Among 11 crystals that contain indium, one is sought whose band gap is 0.586 eV, within 0.080 eV. Each candidate is calculated in turn, using LDA in CP2K.

For each candidate, the mean nearest-neighbour distance is already known from earlier calculations. The following table gives these values.

| candidate | mean nearest-neighbour distance (Å) |
|---|---|
| YScIn2N4 (C2/m) | 2.273 |
| Y2InN3 (Pmmm) | 2.368 |
| InAgSb2 (P-6m2) | 2.894 |
| GaInS2 (Pmn2_1) | 2.370 |
| AlInAs2 (R3m) | 2.479 |
| In2TeS (Pmn2_1) | 2.614 |
| AlIn2P3 (P-3m1) | 2.612 |
| GaIn3S4 (I-42m) | 2.526 |
| GaInS2 (P4/mmm) | 2.679 |
| InSe (C2/m) | 2.656 |
| Sc2InN3 (I-4m2) | 2.087 |

Earlier results for crystals that contain indium show that those with a larger mean nearest-neighbour distance mostly have a smaller band gap. This guides the choice.

1. InSe is the first candidate. Its band gap is 0.415 eV.
2. This is too low. So the next candidate should have a smaller mean nearest-neighbour distance. It is In2TeS, with a mean nearest-neighbour distance of 2.614 Å. It gives 0.454 eV.
3. This falls short of the target. The next crystal, AlIn2P3, has a smaller mean nearest-neighbour distance of 2.612 Å. Its result is 0.000 eV.
4. The result for AlIn2P3 goes the wrong way. The mean nearest-neighbour distance is therefore not the only factor. The search continues. Since the result is too low, a candidate with a smaller mean nearest-neighbour distance was selected, namely GaInS2 (Pmn2_1) (2.370 Å), which gives 1.227 eV.
5. A linear estimate from the last two results places the target near a mean nearest-neighbour distance of 2.496 Å. The closest remaining candidate is AlInAs2 (2.479 Å). It gives 0.549 eV.

So this crystal meets the target of 0.586 eV. The search stops.